We look for the biaxial strain in the (100) plane that brings the density of InTlSeS (P4/mmm) to 6.908 g/cm³, with a tolerance of 0.010 g/cm³. Each run uses PBE in VASP. For this task, you pick your runs from 0, +1.2, +2.4 and +3.6 % and from nothing else.

A first calculation at 0 % gives 6.990 g/cm³. So far the result is too high. We know that stretching a crystal usually lowers its density. This tells us which side to search, and the next run uses +2.4 %, which gives 6.834 g/cm³.

A straight line through the two latest points meets the target at roughly +1.3 %. At +1.2 %, the nearest setting, the result is 6.914 g/cm³. With this result the search is complete.